Here's a search for the biaxial strain in the (100) plane at which V5SiB2 (I4/mcm) has a mean nearest-neighbour distance of 2.1650 Å (tolerance 0.0010 Å). All runs are r2SCAN, done in VASP 6.6.1. For reference, the setup only allows runs at -1.6, -0.8, 0, +0.8 and +1.6 %.

The first run, at +0.8 %, gives 2.1783 Å.

As the value is too high and stretching a crystal usually moves its atoms apart, the search shifts to -0.8 %. That run gave 2.1655 Å.

That sits within the tolerance of the target, so no further runs are needed. Total: two runs.